Search over the pressure for a target density of LaC2 (I4/mmm)

Using SevenNet-0 in SevenNet, we searched for the pressure at which the density of LaC2 (I4/mmm) came to 5.372 g/cm³, within 0.020 g/cm³. Runs were possible only at the settings 0, 2, 4, 6 and 8 GPa, so the calculations were limited to these values.

I started at 0 GPa, which gave 5.266 g/cm³. At this point the value was too low. From physics, pressure raises the density. Following this, 2 GPa was run next and gave 5.380 g/cm³. This result was close enough to the target of 5.372 g/cm³, and the search was stopped after two runs. By interpolating between the runs, I estimated that exactly 5.372 g/cm³ would be reached at about 1.86 GPa.